## Finding the biaxial strain in the (0001) plane at which ScGeSbTe4 (R3m) reaches a given density

Search for the biaxial strain in the (0001) plane that brings the density of ScGeSbTe4 (R3m) to 6.02 g/cm³, within 0.01 g/cm³, using r2SCAN+rVV10 calculations in the unnamed plane-wave code. Possible settings for the runs: -2, -1, 0, +1 and +2 % only.

The first calculation, at 0 %, comes out at 5.91 g/cm³. As the value is too low and stretching a crystal usually lowers its density, the search moves to −2 %. This gives 6.03 g/cm³. That meets the target of 6.02 g/cm³ within tolerance. No further runs needed.